Question: for which thickness of a film with (11-20) faces is the electron affinity of LiAlO2 (R-3m) equal to 2.800 eV, within 0.020 eV? I settle it with calculations at the PBE level in CP2K. The geometries come from a prior relaxation with PBEsol. Only the following settings can be computed: 4.2, 5.6, 7 and 8.4 Å.

I start at 5.6 Å, which gives 2.536 eV.

Too low. I need a second run to see which way to move, and at 8.4 Å I obtain 2.380 eV.

This took the result further from the target. I go to 4.2 Å on the other side and obtain 2.804 eV.

This is within the tolerance, so the search ends here after three runs.